Target: a density of 5.48 g/cm³ for Mg2ZnCdO4 (P4/mmm), within 0.01 g/cm³. Variable: biaxial strain in the (110) plane. Method: PBE in SIESTA 5.4.2. The set of possible settings is fixed. It consists of -2, -1, 0, +1 and +2 %.

Start at 0 %. Result: 5.41 g/cm³. Because stretching a crystal usually lowers its density and the current value is too low, the next setting to try is -1 %. This yields 5.49 g/cm³. The target was 5.48 g/cm³. This result is within the tolerance, so the search ends. Exactly 5.48 g/cm³ lies at roughly -0.88 %, by interpolation between the runs.